**Finding a target lattice parameter c among crystals of space group Cc that contain arsenic**

The goal is a lattice parameter c of 7.082 Å, with a tolerance of 0.070 Å. We go through 10 crystals of space group Cc that contain arsenic one at a time and calculate the lattice parameter c with PBEsol in the unnamed code. The following table gives the mean atomic mass of the candidates, known before the search.

| candidate | mean atomic mass (u) |
|---|---|
| Ga2InAsP2 | 65.19 |
| AlGaInAs2P | 65.39 |
| In3AsP2 | 80.22 |
| AgHgAsS3 | 79.93 |
| GaIn2AsP2 | 72.71 |
| CdSnAsP | 84.25 |
| AlGaInAs3 | 72.72 |
| VNiAsO6 | 31.17 |
| VCoAsO6 | 31.20 |
| AgHgAsO3 | 71.90 |

Earlier results for crystals of space group Cc that contain arsenic show that those with a higher mean atomic mass mostly have a larger lattice parameter c. This guides the choice of the next candidate. First, we calculate AgHgAsS3 and obtain 7.620 Å. To bring the result down toward the target, we choose a lower mean atomic mass: AlGaInAs2P with 65.39 u, giving 6.994 Å. Since the value is too low, the next choice is AgHgAsO3, with a higher mean atomic mass of 71.90 u. The calculation returns 6.532 Å. The result for AgHgAsO3 moves away from the target, against the rule of thumb, so the mean atomic mass does not decide the outcome alone. The search continues. Since the value is too low, the next choice is AlGaInAs3, with a higher mean atomic mass of 72.72 u. The calculation returns 7.102 Å. This crystal matches the target of 7.082 Å, so no further candidate is needed.